## Finding the biaxial strain in its plane that gives GaSe (single layer) the wanted minimum direct gap

Using PBEsol in FLEUR MaX-R8.1, we look for the biaxial strain in its plane at which the minimum direct gap of GaSe (single layer) equals 1.774 eV to within 0.040 eV. Keep in mind that calculations are available only at 0, +1, +2 and +4 %, so the answer has to be one of these settings.

The calculation at 0 % comes out at 2.192 eV. Result of the first run, at an extreme setting: too high. Settings on one side are therefore excluded, and +1 % is run next. It gives 1.962 eV. Fitting a straight line to the last two results suggests +1.8 %. Rounding to the nearest available setting, we run +2 % and get 1.746 eV. The result lies within the tolerance, and we are done.